The goal is a maximum zone-centre phonon frequency without LO shift of 592.00 cm⁻¹, within 20.00 cm⁻¹. The candidates are 11 crystals of three elements. We compute them one by one using SevenNet-l3i5 in SevenNet 0.13.0. The table below lists the mean nearest-neighbour distance for each candidate. These values come from earlier calculations.

```
candidate	structure	mean nearest-neighbour distance (Å)
BiAsSe4	I4_1/a	2.54
TiSnO2	P-6	2.13
Ti2PBr	P-6m2	2.54
In3Cu5O4	C2	1.97
HfSO5	Pnma	1.60
Zr2Hf3N5	Immm	2.26
CuAgSn3	P3m1	2.80
Na3AsS4	P-43m	2.44
MnAlNi	P6_3/mmc	2.42
In2AuSn	P3m1	2.98
Zr6BiSb	P-6m2	3.11
```

Earlier results for crystals of three elements show a trend. Those with a larger mean nearest-neighbour distance mostly have a lower maximum zone-centre phonon frequency without LO shift. We use this to guide the choice. Take Na3AsS4 first. It gives 385.24 cm⁻¹. Too low. We move to TiSnO2, whose mean nearest-neighbour distance is smaller at 2.13 Å. That gives 596.28 cm⁻¹. This meets 592.00 cm⁻¹ within the tolerance. So the search has found its crystal.